### Search over biaxial strain in the (10-10) plane for a set volume per atom in TaNb3Ni8 (P3m1)

Question: which biaxial strain in the (10-10) plane brings the volume per atom of TaNb3Ni8 (P3m1) to 12.809 Å³, within 0.010 Å³? Method: r2SCAN in VASP. The choice of setting is limited to -0.5, 0, +0.5 and +1 %.

First run: 12.660 Å³ at 0 %. So far the result is too low. Since stretching a crystal usually gives it more volume, the search moves to +1 %. The value there is 12.805 Å³. That is within the allowed distance from 12.809 Å³. The search is complete.